Finding the number of layers at which LiBiBr2Cl2 (Cmmm) reaches a target mean nearest-neighbour distance

Calculations with PBEsol+D3(BJ) in SIESTA are used to determine the number of layers at which the mean nearest-neighbour distance of LiBiBr2Cl2 (Cmmm) equals 2.6694 Å, within a tolerance of 0.0009 Å. The setup permits calculations at 1, 2, 3 and 5 layers, and no other values can be chosen.

We begin at 5 layers and obtain 2.6519 Å.
An extreme setting was tried first. Its result falls short of the target, which leaves settings on one side only. Next: 3 layers, with 2.6558 Å.
The direction is correct, yet the step was too small. We proceed to 1 layer and obtain 2.6691 Å.
Since this is within the tolerance, the search is complete.

All of the runs discussed so far are collected in the following table, in the order of execution.

```json
[
  {"layers": 5, "mean nearest-neighbour distance (Å)": 2.6519},
  {"layers": 3, "mean nearest-neighbour distance (Å)": 2.6558},
  {"layers": 1, "mean nearest-neighbour distance (Å)": 2.6691}
]
```